### Finding the biaxial strain in the (0001) plane that gives AlN (wurtzite) the right density

The aim here is to find the biaxial strain in the (0001) plane at which the density of AlN (wurtzite) reaches 3.323 g/cm³, within 0.005 g/cm³. Calculations with PBEsol in VASP provide the answer. Because runs can only be performed at -2.25, -1.5, -0.75 and 0 %, the question comes down to choosing among these settings.

The first run, at 0 %, gives 3.253 g/cm³. So far the result is too low. Physics offers a guide here: stretching a crystal usually lowers its density. Following that hint, the next run uses -0.75 % and yields 3.288 g/cm³. A linear estimate from the last two runs points to roughly -1.50 %, so the next run uses the nearest available setting, -1.5 %, and yields 3.324 g/cm³. This is within the tolerance of the target value, so no further runs are needed.

Gathered in one place, the runs look like this, listed from first to last.

| strain (%) | density (g/cm³) |
|---|---|
| 0 | 3.253 |
| -0.75 | 3.288 |
| -1.5 | 3.324 |